**Screening crystals of space group P4_2/mmc for mean nearest-neighbour distance**

Which of 12 crystals of space group P4_2/mmc has a mean nearest-neighbour distance of 2.284 Å, to within 0.020 Å? The mean nearest-neighbour distance is obtained candidate by candidate from SevenNet-0 calculations in SevenNet. The table below lists the candidates together with their known mean atomic mass.

| candidate | mean atomic mass (u) |
|---|---|
| SbO2F | 43.2 |
| CuSe | 71.3 |
| ZrH | 46.1 |
| ZrCoAs | 75.0 |
| KSrHfBiO6 | 61.0 |
| CuS | 47.8 |
| SbS2F | 51.2 |
| ZnO | 40.7 |
| HoPtBi | 189.7 |
| PtS | 113.6 |
| KEuHfNbO6 | 55.8 |
| NbNiSi | 59.9 |

In earlier work on crystals of space group P4_2/mmc, crystals with a higher mean atomic mass were mostly found to have a larger mean nearest-neighbour distance. The search uses this tendency to select candidates.

1. The search begins with ZrH, whose mean nearest-neighbour distance comes out as 2.053 Å.
2. This is too low, so a crystal with a higher mean atomic mass is taken next: ZrCoAs, whose mean atomic mass is 75.0 u. It gives 2.578 Å.
3. The last two results, taken on a straight line, point to a mean atomic mass of about 58.8 u. The closest remaining crystal, NbNiSi with 59.9 u, gives 2.485 Å.
4. This is too high, so a crystal with a lower mean atomic mass is taken next: CuS, whose mean atomic mass is 47.8 u. It gives 2.286 Å.

This crystal is therefore the one sought, and the search ends.